So, for RbW2O6 (Fd-3m): which biaxial strain in the (001) plane brings its mean nearest-neighbour distance to 2.0775 Å, to within 0.0005 Å? We'll work it out with PET-OMAD-S, using UPET 0.3.1. We can only run it at -1.6, -0.8, 0, +0.8 and +1.6 %, so those are the settings to pick from.

Our first run is at +0.8 %, and it comes out at 2.0763 Å.

So far the result is too low. The physics helps here: stretching a crystal usually moves its atoms apart. Following that, we pick +1.6 %, which comes out at 2.0775 Å. This result meets the target within the tolerance, and with two runs made, we're finished.